## Finding the biaxial strain in the (11-20) plane at which SiC (P6_3mc) reaches a target density

Question: at which biaxial strain in the (11-20) plane does the density of SiC (P6_3mc) reach 3.28 g/cm³, within 0.01 g/cm³? Calculations with Tersoff in LAMMPS answer it. Runs are possible only at -1.2, 0, +1.2 and +2.4 %.

A run at 0 % opens the search with 3.21 g/cm³. The value so far is too low. Since stretching a crystal usually lowers its density, the next run uses -1.2 %. It gives 3.28 g/cm³. The value falls within the tolerance. No further run is needed.